Our question is this: which strain along [010] under uniaxial stress brings the band gap of TaNbO5 (P2/m) to 2.771 eV, to within 0.008 eV? To find out, we run calculations with PBEsol in VASP 6.6.1. Only the settings -2.25, -1.5, -0.75 and 0 % can be used for the runs, so we have to pick from this list.

For a start, we try 0 %, which gives 2.662 eV. Here is what we know so far: the first run used the end of the range, and its value is too low. The remaining settings all lie on one side of it. Trying -1.5 % next, we get 2.752 eV. Good direction, but not enough. We try -2.25 %, further on, which gives 2.793 eV. Between -2.25 % and -1.5 % there are no other settings to try, and the target of 2.771 eV falls between their results. Neither result is within the tolerance, though. The best we have is -1.5 %, at 2.752 eV. A straight-line estimate puts the target at about -1.85 %.

The runs described so far are gathered in the table below, from first to last.

```
strain (%)  band gap (eV)
0                   2.662
-1.5                2.752
-2.25               2.793
```